### Which biaxial strain in the (100) plane brings the volume per atom of LiPSe2 (Cc) to its target value

The question for this part of the work was at what biaxial strain in the (100) plane the volume per atom of LiPSe2 (Cc) comes to 22.2 Å³, within 0.1 Å³. We answered it with PBE calculations in GPAW 26.7.0. The set of settings we were able to run comprises 0, +0.8, +1.6 and +2.4 % and nothing else.

A first run at +1.6 % yielded 22.5 Å³. The value obtained so far was too high, and since stretching a crystal usually gives it more volume, the search moved to 0 %, which gave 21.9 Å³. The last two runs, joined by a straight line, point to about +0.80 %. At +0.8 %, the nearest setting we could use, the calculation gave 22.2 Å³. This lies within the tolerance, so the search ended here after three runs.

The table below lists all runs described so far, in the order in which they were made.

| strain (%) | volume per atom (Å³) |
|---|---|
| 1.6 | 22.5 |
| 0 | 21.9 |
| 0.8 | 22.2 |